Search among crystals of space group I4/m for a target net spin moment per atom

The question was which of 9 crystals of space group I4/m came to a net spin moment per atom of 0.297 μB, within 0.006 μB. Candidates were calculated one after the other with LAK in VASP 6.6.1. Structures used here came from an earlier relaxation with r2SCAN.

Known from previous calculations, the density of states near the Fermi level of the candidates was as follows.

| candidate | DOS within 0.2 eV of the Fermi level (states/eV per atom) |
|---|---|
| Ag4Mo | 0.40 |
| Zr4CrN5 | 0.31 |
| Hf4CrN5 | 0.30 |
| Sr2ZrRuO6 | 0.29 |
| Sr2MgReO6 | 0.32 |
| V4CrN5 | 0.59 |
| Sr2HfRuO6 | 0.29 |
| Ti4CrN5 | 0.42 |
| Sr2NiReO6 | 0.34 |

The next candidate was chosen using earlier results for crystals of space group I4/m, in which a higher density of states near the Fermi level mostly came with a larger net spin moment per atom.

Started with Sr2ZrRuO6, which gave 0.200 μB.

Below target, so the search went to Sr2NiReO6, whose density of states near the Fermi level of 0.34 states/eV per atom is higher. Result: 0.300 μB.

The value fell within the tolerance, so the search ended with this crystal.